## Memo: biaxial strain in the (001) plane needed to reach a target density for GeO2 (Pbcn)

Target: a density of 6.12 g/cm³ for GeO2 (Pbcn), within 0.01 g/cm³. The setting varied is biaxial strain in the (001) plane, and the density is calculated with LAK using VASP 6.6.1. Only the following settings can be checked: -1.5, -0.75, 0, +0.75 and +1.5 %.

First, at 0 %: 6.24 g/cm³.

So far the value is too high, and stretching a crystal usually lowers its density. On that basis +1.5 % is next. Outcome: 6.12 g/cm³.

Since this is within tolerance, the search ends after two runs.